From a set of 11 crystals of space group I4_1/amd, a crystal with a band gap of 3.641 eV is sought, with a tolerance of 0.200 eV. The band gap is computed for one candidate at a time using PBE0@PBE in GPAW. The crystal structures used in these calculations had previously been relaxed with PBE. The table below gives the known mean atomic mass of every candidate.

| candidate | mean atomic mass (u) |
|---|---|
| ZrSiO4 | 31 |
| MgZnO2 | 30 |
| ZrSnO4 | 46 |
| HfSnO4 | 60 |
| CsReS4 | 75 |
| NbBO4 | 28 |
| NaReS4 | 56 |
| SiO2 | 20 |
| NaLuO2 | 57 |
| YAsO4 | 38 |
| SnO2 | 50 |

Earlier results for crystals of space group I4_1/amd show that those with a higher mean atomic mass mostly have a smaller band gap. This relation is used to guide the choice of candidates.

1. Starting with NbBO4, the result obtained is 5.386 eV.
2. This is too high, so a crystal with a higher mean atomic mass is chosen next: ZrSnO4, with a mean atomic mass of 46 u. It gives 4.891 eV.
3. The value lies above the target. The search therefore moves to NaReS4, whose mean atomic mass of 56 u is higher, and obtains 1.812 eV.
4. A straight line through the last two results places the target at a mean atomic mass of about 50 u. Of the remaining candidates, SnO2 comes closest, at 50 u, and gives 3.618 eV.

With this result the search is complete after four runs. The crystal matches 3.641 eV within the tolerance.